From 13 crystals of the CsCl type, a crystal is to be identified whose elastic constant C12 is 52.16 GPa, within 5.00 GPa. The elastic constant C12 is obtained one candidate at a time from MACE-MPA-0 calculations in MACE. The mean nearest-neighbour distance of each candidate is known from earlier calculations and is listed below.

```
candidate	mean nearest-neighbour distance (Å)
ZnAg	2.7545
CdAg	2.9311
FeCo	2.4743
LiMg	2.9771
LiIn	2.9388
ScCu	2.8243
AlIn	3.0524
ZnAu	2.7584
YZn	3.0968
MgTi	2.9232
MnRh	2.6393
MoSb	2.8648
ZnCu	2.5665
```

The choice is guided by earlier results for crystals of the CsCl type: where the mean nearest-neighbour distance is larger, the elastic constant C12 mostly takes a smaller value.

The first crystal calculated is YZn, with a result of 43.72 GPa. The result lies below the target. The next choice is therefore AlIn, whose mean nearest-neighbour distance of 3.0524 Å is smaller. Its result is 47.34 GPa. This crystal therefore satisfies the condition, and the search ends after two runs.